## Identification among crystals that contain oxygen of a crystal with a given band gap

Which of 9 crystals that contain oxygen has a band gap of 3.713 eV, to within 0.100 eV? Candidates are calculated one after another with PBE+D3 in VASP 6.6.1. Relaxation of the crystal structures had been carried out beforehand with PBEsol. The table below gives the known mean atomic mass for every candidate.

\begin{tabular}{lrr}
\hline
candidate & structure & mean atomic mass (u) \\
\hline
InCu3O2 & R-3m & 56.2 \\
ZnBe3O4 & Amm2 & 19.6 \\
La4SeSO12 & C2 & 47.7 \\
ZnCdSe2O6 & P2\_1/c & 43.2 \\
Ba2PbO4 & I4/mmm & 78.0 \\
Ge3SnO8 & C2 & 38.7 \\
Ge3SnO8 & Cmmm & 38.7 \\
RbTlO & P4/nmm & 101.9 \\
BaCuSnO4 & I4mm & 54.8 \\
\hline
\end{tabular}

The search is guided by earlier results for crystals that contain oxygen: in these, a higher mean atomic mass is mostly accompanied by a smaller band gap.

The first candidate is BaCuSnO4, whose band gap comes out as 0.000 eV. Too low. The search turns to ZnBe3O4, whose mean atomic mass of 19.6 u is lower, and finds 3.653 eV. This is close enough to the target of 3.713 eV, and the search concludes with this crystal after two runs.